**Target mean nearest-neighbour distance of PbSe (rock salt): search over pressure**

At which pressure does the mean nearest-neighbour distance of PbSe (rock salt) reach 3.009 Å, within 0.006 Å? Calculations with PET-OMAD-S in UPET answer this. Calculations can be run at 0, 2, 4, 6 and 8 GPa only.

The search starts at 6 GPa, with a result of 2.953 Å. So far the result is too low, and because pressure usually brings the atoms closer together, the search moves to 4 GPa: 2.980 Å. Taking the last two runs as a straight line, the target falls at about 1.9 GPa. The closest setting available, 2 GPa, yields 3.013 Å. The result is within the tolerance, and the search stops.